# The share of Se replaced by Te at which MgSe (rock salt) reaches the wanted volume per atom

Our aim was to tune the share of Se replaced by Te until the volume per atom of MgSe (rock salt) came within 0.3 Å³ of 22.5 Å³. All runs were done in the unnamed code with PBEsol. Our choice was restricted to the settings we could actually run, which were 0, 25, 50, 75 and 100 %.

We started at 100 % and got 25.7 Å³.

The value from the first run, at the extreme setting, was too high. With only one direction left to go, we moved on to 50 %. This run gave 23.1 Å³.

We moved in the right direction, just not far enough. Going on to 25 % gives 21.7 Å³.

The target of 22.5 Å³ lies between the results for 25 % and 50 %, which are neighbouring settings, but neither result is within the tolerance. The closest one is 50 % with 23.1 Å³. A straight line between the two results would reach the target at about 39 %.